Which of the sheets that contain chlorine has the wanted work function

We search 11 sheets that contain chlorine for a work function of 5.21 eV, within 0.08 eV. Candidates are calculated one by one with PBE+D3(BJ) in VASP.

From earlier calculations, the candidates have these mean nearest-neighbour distances:

<table>
<tr><th>candidate</th><th>form</th><th>mean nearest-neighbour distance (Å)</th></tr>
<tr><td>Sc5Cl8</td><td>single layer</td><td>2.5438</td></tr>
<tr><td>ZrCl</td><td>parallel, Cl over Cl</td><td>2.6283</td></tr>
<tr><td>RuCl2O</td><td>2 layers</td><td>2.1135</td></tr>
<tr><td>VClO</td><td>2 layers</td><td>2.0817</td></tr>
<tr><td>Sc4CCl4O</td><td>single layer</td><td>2.3858</td></tr>
<tr><td>VCl3</td><td>single layer</td><td>2.3714</td></tr>
<tr><td>Ca2FeClO3</td><td>2 layers</td><td>2.1812</td></tr>
<tr><td>Nb3Cl8</td><td>2 layers</td><td>2.4734</td></tr>
<tr><td>YCl</td><td>2 layers</td><td>2.7633</td></tr>
<tr><td>Mg3CuCl8</td><td>single layer</td><td>2.4567</td></tr>
<tr><td>TiClO</td><td>2 layers</td><td>2.1327</td></tr>
</table>

Earlier results for sheets that contain chlorine link the two properties: a larger mean nearest-neighbour distance usually means a smaller work function. We use this to choose.

Ca2FeClO3 is tried first. Its work function is 4.75 eV.

This lies below the target. We move to a smaller mean nearest-neighbour distance and pick VClO (2.0817 Å). It gives 5.18 eV.

This crystal fits. No further candidate is needed.